The question addressed is which pressure brings the density of BaNi2As2 (I4/mmm) to 7.15 g/cm³, within 0.07 g/cm³. Answers are obtained from PBEsol calculations carried out in CP2K. Calculations are available only at the following settings: 0, 4, 8 and 16 GPa.

Starting at 0 GPa, one obtains 6.80 g/cm³.

The result up to this point is too low. Given that pressure raises the density, the setting 8 GPa is examined next. It gives 7.56 g/cm³.

A straight line through the last two results reaches the target at about 3.7 GPa. The nearest available setting, 4 GPa, gives 7.17 g/cm³.

This is within the tolerance around the target, and no further runs are needed. The search required three runs in total.